## Screening of crystals of three elements by maximum zone-centre phonon frequency without LO shift

To identify which of 14 crystals of three elements had a maximum zone-centre phonon frequency without LO shift of 309.0 cm⁻¹ within 20.0 cm⁻¹, the candidates were calculated individually with PET-MAD-S 1.6 in UPET. Earlier calculations had already provided the mean nearest-neighbour distance for each candidate, as shown below.

| candidate | structure | mean nearest-neighbour distance (Å) |
|---|---|---|
| TaNbMo3 | Cm | 2.7479 |
| BaCaSi4 | C222_1 | 2.6563 |
| LiInTe2 | I4/mcm | 2.9823 |
| AgHF2 | R-3m | 1.4654 |
| La2BiSb3 | Aem2 | 3.1088 |
| PtSbAs | P2_13 | 2.5776 |
| Hf4RuN5 | I4/mmm | 2.1936 |
| Cd3Pt2Sn | R3m | 2.7386 |
| HfWSe5 | I4mm | 2.4077 |
| SiSn2C | P-4m2 | 2.3362 |
| Al5AgTe8 | F-43m | 2.7140 |
| LuYF6 | P2/m | 2.2173 |
| Cu2AgSn | Heusler | 2.7300 |
| Nb6BiSb | Pm-3 | 2.7082 |

Among crystals of three elements, a larger mean nearest-neighbour distance had been found mostly to go with a lower maximum zone-centre phonon frequency without LO shift in earlier results. The search made use of this trend.

For Nb6BiSb, the first candidate, the calculated maximum zone-centre phonon frequency without LO shift was 223.8 cm⁻¹. To raise the result, a candidate with a smaller mean nearest-neighbour distance was selected, namely PtSbAs (2.5776 Å). It gave 240.3 cm⁻¹. By a linear estimate from the two latest results, the target corresponds to a mean nearest-neighbour distance of about 2.0338 Å. The closest remaining candidate, Hf4RuN5 at 2.1936 Å, yielded 634.6 cm⁻¹. A straight line through the last two results put the target at a mean nearest-neighbour distance of about 2.5107 Å. Of the candidates left, HfWSe5 came nearest, at 2.4077 Å, and it gave 313.2 cm⁻¹. This result identified the crystal that had been sought, after four runs.